We want to find the number of layers that brings the band gap of GaSe (R3m) to 1.25 eV, with a tolerance of 0.05 eV, using PBE+D3(BJ) calculations in GPAW. Runs are available only at 1, 2, 3 and 4 layers, and no intermediate settings may be used.

At 2 layers, the starting point, the result is 1.50 eV. We are above the target and do not yet know the direction to move in, so we calculate at 1 layer as well and get 2.06 eV. The last step went the wrong way, so we try 3 layers, on the other side. This gives 1.25 eV. The result lies within the tolerance, and the search for 1.25 eV is complete after three runs.